Screening crystals of three elements by effective hole mass

To identify, among 11 crystals of three elements, a crystal with an effective hole mass of 0.156 mₑ to within 0.030 mₑ, PBE calculations in VASP 6.6.1 are carried out for one candidate after another. Earlier calculations give the minimum direct gap of each candidate, as listed in the table below.

| candidate | structure | minimum direct gap (eV) |
|---|---|---|
| GaAuS3 | C2/c | 0.49 |
| Mg2SnS3 | Immm | 1.23 |
| Sc5AlN6 | P-6m2 | 1.48 |
| Cd4Te3Se | Cm | 0.39 |
| Zn3CdS4 | P3m1 | 1.50 |
| LaScO3 | I4/mcm | 3.32 |
| Zr3HfS8 | Pmm2 | 0.95 |
| MgZn5O6 | P-4m2 | 0.94 |
| Ti2Sn3O10 | Cmmm | 1.63 |
| Nb3Al3N8 | R-3m | 1.07 |
| Li4AgI5 | R-3m | 2.86 |

The choice is guided by earlier results for crystals of three elements, in which the effective hole mass is mostly larger where the minimum direct gap is larger. We begin with Sc5AlN6, which gives 0.362 mₑ. The value lies above the target, and Nb3Al3N8, whose minimum direct gap of 1.07 eV is smaller, is tried next. The result is 0.605 mₑ. The calculation for Nb3Al3N8 runs counter to the rule of thumb and takes the result further from the target. Clearly, the minimum direct gap is not the whole story, and the search continues. To lower the result, a candidate with a smaller minimum direct gap is needed, and Cd4Te3Se (0.39 eV) is calculated next, giving 0.145 mₑ. The result agrees with the target of 0.156 mₑ to within the tolerance, so this crystal is the one required.